Target: a mean nearest-neighbour distance of 1.913 Å for KAuSeO6 (P312), within 0.003 Å, set by pressure. Runs use PBEsol+D3 in GPAW. Runs can be performed at 0, 4, 8 and 12 GPa and at no other setting.

At 0 GPa, the first result is 1.933 Å. Because pressure usually brings the atoms closer together, a value that is too high calls for a move to 4 GPa. That setting gives 1.912 Å.

The target 1.913 Å is met within the tolerance, which ends the search after two runs. Exactly 1.913 Å lies at about 3.81 GPa, by interpolation between runs.